To find the biaxial strain in the (0001) plane at which HfNbCN (R3m) had a density of 10.480 g/cm³, within 0.030 g/cm³, a series of PET-MAD-S 1.6 calculations was run in UPET. Runs could be performed only at 0, +1.5, +3 and +4.5 %.

Starting at 0 %, the first result was 10.678 g/cm³. At this stage the result was too high. It is known that stretching a crystal usually lowers its density, so the search moved to +1.5 %. There the value was 10.485 g/cm³. The search was therefore finished, having reached 10.480 g/cm³ within the tolerance.